This section determines the pressure at which the mean nearest-neighbour distance of SiO2 (P3_221) reaches 1.588 Å, within 0.001 Å. The question is answered by calculations with non-SCC DFTB in DFTB+. Results can be obtained at 0, 4, 8 and 16 GPa, and at no other settings.

The starting point is 0 GPa, which gives 1.593 Å.

It is known that pressure usually brings the atoms closer together. As the value at this stage is too high, the search proceeds to 4 GPa, which gives 1.591 Å.

A linear estimate based on the last two results places the target near 10.0 GPa. The run is therefore made at 8 GPa, the closest available setting, and yields 1.588 Å.

With this result the target of 1.588 Å is met within the tolerance, and the search is complete.

All of the runs are collected below, in the sequence in which they were made.

| pressure (GPa) | mean nearest-neighbour distance (Å) |
|---|---|
| 0 | 1.593 |
| 4 | 1.591 |
| 8 | 1.588 |